At what biaxial strain in the (001) plane does the mean nearest-neighbour distance of GaP (zinc blende) come to 2.3544 Å, within 0.0009 Å? To find out, calculations were run with r2SCAN in VASP. Calculations are available only at the settings -1, -0.5, 0, +0.5 and +1 %.

Starting at 0 %, the calculation produces 2.3609 Å. It is established that stretching a crystal usually moves its atoms apart. Since the value so far is too high, the search moved to -1 %, where the calculation gave 2.3519 Å.

From the last two runs, a linear estimate puts the target at roughly -0.72 %. At -0.5 %, the nearest setting available, the result is 2.3565 Å. No setting satisfies the tolerance in this case. The results for -1 % and -0.5 %, which are neighbours among the available settings, bracket the target of 2.3544 Å without either coming close enough. The best of them is -0.5 %, with 2.3565 Å. On a straight line between the two results, the target corresponds to about -0.73 %.